# Progress on adjusting biaxial strain in the (0001) plane to bring the strain normal to the plane of MgZn3O4 (P3m1) to a target value

We want to find the biaxial strain in the (0001) plane at which the strain normal to the plane of MgZn3O4 (P3m1) comes to −2.18 %, to within 0.30 %, using PET-OMAD-S+D3(BJ) calculations in UPET. The available settings are -2.4, -1.2, +1.2 and +2.4 %, and any answer must come from this list.

The first run, at +1.2 %, gives −1.40 %.

Our current value was too high. Physics helps here: a crystal that is stretched in a plane usually gets thinner across it. That fixes the side of the next setting, +2.4 %, and the run there gave −3.03 %.

Settings +1.2 % and +2.4 % sit next to each other and their results enclose the target of −2.18 %. Neither is close enough to count. The nearer one is +1.2 %, which gave −1.40 %. Drawing a straight line between the two results, the target would be met at roughly +1.8 %.